We run the unnamed code with PBEsol at several values of the biaxial strain in the (0001) plane until the in-plane stress of ThGa2 (P6/mmm) lies within 0.3 GPa of −2.4 GPa. The setup permits runs at -1.5, -0.75, +0.75 and +1.5 %. No intermediate or further settings enter the calculation.

We start at −1.5 % and obtain −3.0 GPa. The current value is too low. Since more stretching needs more tensile stress, the search moves to −0.75 %, which gives −1.4 GPa. Neither −1.5 % nor −0.75 % gives a result within the tolerance, although the target of −2.4 GPa lies between them and no setting exists in between. The closer of the two is −1.5 % with −3.0 GPa. Drawing a straight line between both results, we estimate −1.22 %.